Which of these 11 crystals of space group I-42m has a volume per atom of 32.90 Å³, within 0.80 Å³? Each candidate is calculated in turn, with SevenNet-0 in SevenNet 0.13.0.

The mean atomic mass of each candidate is already known:

| candidate | mean atomic mass (u) |
|---|---|
| MgAg2SiTe4 | 97.32 |
| BaCaTi2O6 | 36.91 |
| CaRu2PbO6 | 54.54 |
| CaLi2SiO4 | 18.25 |
| Na2CaSiO4 | 22.27 |
| ZrHf2GeO8 | 54.07 |
| BaZrAl2Se6 | 75.63 |
| BaSc2HfO6 | 50.17 |
| ZnAg2SnTe4 | 113.78 |
| Cu2ZnSnS4 | 54.93 |
| KNb2AlO6 | 34.79 |

In crystals of space group I-42m, the volume per atom is mostly larger where the mean atomic mass is higher. Earlier results show this, and we use it to choose.

Start with BaCaTi2O6. Result: 12.39 Å³. The result is below the target. So the next pick is ZnAg2SnTe4, with a higher mean atomic mass of 113.78 u. It gives 33.14 Å³. That is close enough to 32.90 Å³. This crystal is the answer.